### Finding the isotropic strain that gives KTaO3 (cubic perovskite) a chosen band gap

We want to know the isotropic strain at which KTaO3 (cubic perovskite) has a band gap of 2.74 eV, to within 0.03 eV. The runs below were done with r2SCAN in the unnamed plane-wave code. Keep in mind that runs exist for -1.22, 0, +1.29 and +5.4 % only.

At 0 %, the first run gives 2.64 eV. That is too low, and one run alone does not show which way to go, so a second run is made at -1.22 %. It gives 2.74 eV. With this result the target of 2.74 eV is met, and the search ends.